At which pressure does the mean nearest-neighbour distance of Al2Ga2Se3S (P3m1) reach 2.37 Å, within 0.01 Å? We answer this with LDA calculations in VASP. Only the settings 0, 1.5, 3 and 6 GPa are available for runs.

At 0 GPa, the first result is 2.40 Å.

So far the result is too high. We know that pressure usually brings the atoms closer together, so we move to 3 GPa and get 2.37 Å. This is within the tolerance, so the search stops here.